This entry searches 9 crystals that contain lanthanum for a Young's modulus of 94.32 GPa, within 3.00 GPa. Each candidate is calculated in turn with PET-OMat-S in UPET 0.3.1. Earlier calculations provide these values of the volume per atom:

| candidate | volume per atom (Å³) |
|---|---|
| SrLaPd4Ge4 (Pmmn) | 20.11 |
| Cs3La2LuS6 (C2/m) | 31.41 |
| LaFePdGe2 (F222) | 19.06 |
| LaScH4 (R-3m) | 12.01 |
| LaPd2Pt3 (Cmmm) | 18.91 |
| LaAg2 (P6/mmm) | 24.91 |
| Ba2LaNbO6 (Fm-3m) | 16.92 |
| LaGaNi2Si (I4mm) | 17.10 |
| LaNiAg (P-62m) | 21.06 |

Earlier data on crystals that contain lanthanum link the volume per atom to the Young's modulus. A larger volume per atom there mostly means a lower Young's modulus. This directs the search.

The search starts with LaNiAg. The result is 62.49 GPa.

Below the target. The search turns to LaGaNi2Si, whose volume per atom is 17.10 Å³, a smaller value. Its result is 72.32 GPa.

Too low. LaScH4 is chosen next for its smaller volume per atom of 12.01 Å³. The result is 94.78 GPa.

This crystal is the one sought. The search ends.